At which pressure does the density of SiGe2Pb (P3m1) reach 6.0 g/cm³, within 0.1 g/cm³? We answer this with calculations using PBE in GPAW 26.7.0. The available settings are 0, 1.5, 3, 4.5 and 6 GPa. Values between them cannot be run.

We start at 4.5 GPa. The result is 6.3 g/cm³.

At this point the result is too high. It is known that pressure raises the density. Applying this, the next setting is 3 GPa, and the run gives 6.2 g/cm³.

A linear estimate from the last two runs puts the target near 0.0 GPa. We use the closest available setting, 0 GPa. It gives 5.8 g/cm³.

A straight line through the last two runs reaches the target at about 1.5 GPa. The nearest available setting is 1.5 GPa, and it gives 6.0 g/cm³.

This lies within the tolerance around the target, and the search is complete after four runs.